Let's find which of 11 crystals with the Heusler structure reaches a maximum atomic spin moment of 2.5 μB, within 0.1 μB. The maximum atomic spin moment of each candidate comes from PBEsol in FLEUR MaX-R8.1, one at a time. So before starting, here is the density of states near the Fermi level of each candidate, as found in earlier calculations.

| candidate | DOS within 0.2 eV of the Fermi level (states/eV per atom) |
|---|---|
| MnAlAu2 | 0.4 |
| AlFe2Sn | 1.1 |
| MnFe2Ge | 1.0 |
| TaMn2Al | 0.8 |
| MnNi2Si | 0.7 |
| Co2PdGe | 1.2 |
| Ir2SiGe | 1.2 |
| FeCoPd2 | 1.6 |
| LiMnPd2 | 0.3 |
| MnNi2Sn | 0.7 |
| MnRu2Sn | 0.7 |

Among crystals with the Heusler structure, a higher density of states near the Fermi level has mostly gone with a smaller maximum atomic spin moment in earlier results, so we can use the density of states near the Fermi level as a guide.

First we calculate MnNi2Si. The result is 3.1 μB. The value is above the target, so we move to MnFe2Ge, with its higher density of states near the Fermi level of 1.0 states/eV per atom. It gives 2.5 μB. This is close enough to the target of 2.5 μB, so the search can stop with this crystal.